We want to find the biaxial strain in the (0001) plane at which Al3Cu3Ir2 (P3m1) has a volume per atom of 14.404 Å³, within 0.010 Å³. The runs are done with PET-OMAD-S in UPET 0.3.1. Keep in mind that calculations are available only at 0, +0.5, +1 and +1.5 %, so the answer has to be one of these settings.

The calculation at +1 % comes out at 14.307 Å³. So far the result is too low. Recall that stretching a crystal usually gives it more volume. Following that, we try +1.5 % next and obtain 14.407 Å³.

The target is met within the tolerance, and the search is complete. Interpolated between the runs we made, the setting for exactly 14.404 Å³ is about +1.485 %.